### Control of band gap in ZrSn2Pb3O9 (Pmm2) by biaxial strain in the (001) plane

The objective is a band gap of 1.700 eV for ZrSn2Pb3O9 (Pmm2), to within 0.007 eV, by adjusting the biaxial strain in the (001) plane. Each run is a PBEsol calculation in the unnamed plane-wave code. Only the following settings can be evaluated: -0.5, 0, +0.5 and +1 %.

The starting point is 0 %. The result there is 1.810 eV. This is above the target. As a single run does not show in which direction to move, a second run is made at +1 %. It gives 1.697 eV. The result is close enough to the target, and the search stops after two runs.